For ZnSe (zinc blende), we vary the pressure until the lattice parameter a matches 5.590 Å within 0.003 Å. All runs use PBEsol in GPAW. The available settings are limited to 0, 0.5, 1, 1.5 and 2 GPa.

A first run at 0 GPa gives a value of 5.631 Å. The current value is too high. Since pressure usually shortens the lattice parameters, the next run uses 0.5 GPa and gives 5.617 Å. A linear estimate from the last two runs places the target near 1.46 GPa. We run the closest available setting, 1.5 GPa, and obtain 5.590 Å. The search therefore ends after three runs, since the result falls within the tolerance.